Search for a wanted volume per atom among crystals of space group R3m

We look for a crystal with a volume per atom of 21.3 Å³, within 0.9 Å³, among 13 crystals of space group R3m. Candidates are calculated one at a time with PBE, using the unnamed plane-wave code. The table below lists the mean atomic mass of each candidate, which is already known.

```
candidate  mean atomic mass (u)
TlSi2                     86.85
GeSe5                     77.91
CoO                       37.47
Ti2PtTe3                 112.27
Ta2SiO3                   73.00
KBr                       59.50
Y3ScO6                    40.77
Bi2Te3                   160.15
Mg3Cd2Te5                 93.57
GaBi2Sb3S                126.43
Al3Si2I                   44.00
InGaZnO4                  44.85
Sb3S2                     85.88
```

The selection is guided by a trend seen in earlier results for crystals of space group R3m: a higher mean atomic mass mostly comes with a larger volume per atom. The search begins with Bi2Te3. Its volume per atom is 34.1 Å³. That is too high. A candidate with a lower mean atomic mass is needed, so Ti2PtTe3 (112.27 u) comes next and gives 27.8 Å³. A linear estimate puts the target at a mean atomic mass of about 62.87 u. Of the remaining crystals, KBr comes closest with 59.50 u, and its calculation gives 51.5 Å³. The result for KBr moved away from the target, against the rule of thumb, so the mean atomic mass does not settle the matter on its own. The search continues. Since the value is too high, the next choice is CoO, with a lower mean atomic mass of 37.47 u. The result is 12.2 Å³. From the last two results, a straight line reaches the target at a mean atomic mass of roughly 42.57 u. The remaining candidate closest to this is Al3Si2I, at 44.00 u, and it gives 21.9 Å³. This crystal meets the requirement, and the search ends here.